Among 11 crystals of four elements, we want the one whose density lies within 0.2 g/cm³ of 9.0 g/cm³. We calculate the density for one candidate at a time with MACE-MPA-0, using MACE 0.3.16. The mean atomic mass is already known for every candidate and is listed below.

```
candidate    structure  mean atomic mass (u)
Y3Al2GaO9        P-3m1                    36
CoNiSeS           P3m1                    57
NiIr2SiGe2        P3m1                   103
Zn5Te2SeS2       I-4m2                    73
Rb2Al2As2O7       Imm2                    37
AlGaIn2S6           R3                    52
NiPd2RuGe4          Pm                    83
HfCrMoN3          I4mm                    61
NaNb2AgO6           R3                    41
Pd6SiGeSn          P-6                    95
SrLa3As3S        P-6m2                    95
```

Earlier results for crystals of four elements show that those with a higher mean atomic mass mostly have a higher density. We use this to guide the choice of the next candidate. Starting with Pd6SiGeSn, we obtain 10.0 g/cm³. Since the value is too high, the next choice is NiPd2RuGe4, whose mean atomic mass of 83 u is lower. It yields 8.9 g/cm³. That meets the requirement, and this crystal is the one the search was after. The search took two runs.